**Choosing among crystals that contain tin to match a set volume per atom**

The question here is which of 15 crystals that contain tin has a volume per atom of 20.97 Å³, to within 0.60 Å³. We calculate the volume per atom for one candidate at a time with PBEsol in GPAW 26.7.0.

For every candidate, the mean atomic mass is known in advance and is listed below.

| candidate | mean atomic mass (u) |
|---|---|
| Si3Sn (Imm2) | 51 |
| SnPbSeS (P3m1) | 109 |
| Li2WSnTe6 (R3) | 108 |
| Ge3SnSe4 (C2/m) | 82 |
| TiGe2SnO6 (R3m) | 41 |
| CdAg2Sn (Heusler) | 112 |
| Cs2SnPbI4Br2 (Pmmm) | 126 |
| ZnSn3O4 (Cmmm) | 61 |
| Cu2AgSn (Pmmn) | 88 |
| AgAu2Sn (Amm2) | 155 |
| Li8Cd4PdSn3 (Pm-3m) | 60 |
| GeSn3O8 (Immm) | 46 |
| RbLaSn2S6 (P4/mmm) | 65 |
| ZnHgSnSe3S (P1) | 93 |
| SiSn2C (P-4m2) | 69 |

Among crystals that contain tin, a higher mean atomic mass has mostly gone with a larger volume per atom in earlier results. We use this to choose the next candidate.

The first candidate is GeSn3O8, and its volume per atom comes out as 11.45 Å³. The value falls short of the target, which points to a higher mean atomic mass. The next candidate is Ge3SnSe4, with 82 u, giving 22.63 Å³. The linear estimate from the last two results is a mean atomic mass of about 77 u. The closest remaining candidate is SiSn2C, at 69 u, which gives 21.02 Å³. That matches the target of 20.97 Å³, and the search stops after three runs.